A hunt through crystals that contain tin for a given maximum zone-centre phonon frequency without LO shift

Among 16 crystals that contain tin, we seek one whose maximum zone-centre phonon frequency without LO shift is 383.6 cm⁻¹, within 30.0 cm⁻¹. Calculations with PBEsol in VASP check the candidates one at a time.

Earlier calculations supply one number per candidate: its volume per atom. The table gives these numbers.

| candidate | structure | volume per atom (Å³) |
|---|---|---|
| Si7Ge8Sn | P-4m2 | 22.04 |
| Si5Sn3 | P-4m2 | 25.03 |
| GeSnO4 | P-42_1m | 10.78 |
| TiSnS4 | Imma | 21.19 |
| Si3SnO8 | P2/m | 8.88 |
| SnBi3 | R-3m | 31.86 |
| SrSnO3 | R-3 | 14.70 |
| TiSnO4 | Cmmm | 11.29 |
| Mg3Sn | P6_3/mmc | 22.07 |
| Mg2ZrSnO6 | Fm-3m | 13.08 |
| Ag2SnBr4Cl2 | I4/mmm | 25.82 |
| MgZnSn | half-Heusler | 21.43 |
| SnPb2SeS2 | I4/mmm | 25.82 |
| CoPdSn2 | P-3m1 | 18.02 |
| Si7Sn | Amm2 | 21.63 |
| CaGe2Sn2 | P-3m1 | 25.42 |

For crystals that contain tin, earlier results point one way. When the volume per atom is larger, the maximum zone-centre phonon frequency without LO shift is mostly lower. That helps decide which candidate to try.

1. First up is Mg2ZrSnO6, with a maximum zone-centre phonon frequency without LO shift of 901.9 cm⁻¹.
2. To bring the value down, we need a larger volume per atom. CaGe2Sn2 has 25.42 Å³ and gives 163.2 cm⁻¹.
3. A straight line through the last two results puts the target at a volume per atom of about 21.74 Å³. Of the crystals left, Si7Sn comes closest, at 21.63 Å³. It gives 486.8 cm⁻¹.
4. Draw a straight line through the last two points. It reaches the target at a volume per atom of roughly 22.84 Å³. Mg3Sn, at 22.07 Å³, is the closest match left. It gives 251.3 cm⁻¹.
5. That is too low. So the next crystal should have a smaller volume per atom. We pick Si7Ge8Sn, with 22.04 Å³. It gives 399.1 cm⁻¹.

The answer is Si7Ge8Sn. Its result, 399.1 cm⁻¹, meets the target after five runs.